### Which biaxial strain in the (001) plane gives SrRuO3 (I4/mcm) the wanted density of states near the Fermi level

Target: a density of states near the Fermi level of 0.757 states/eV per atom for SrRuO3 (I4/mcm), within 0.010 states/eV per atom. The biaxial strain in the (001) plane is varied. Runs use PBEsol in VASP 6.6.1. Runs are available only at 0, +0.75, +1.5 and +2.25 %.

First run: 0 %, giving 0.547 states/eV per atom. First run: extreme setting, value too low. Remaining settings lie on one side. Run at +0.75 % gives 0.579 states/eV per atom. The last step moved toward the target but stopped short. A run further on, at +2.25 %, gives 0.763 states/eV per atom. This is within the tolerance. The search ends.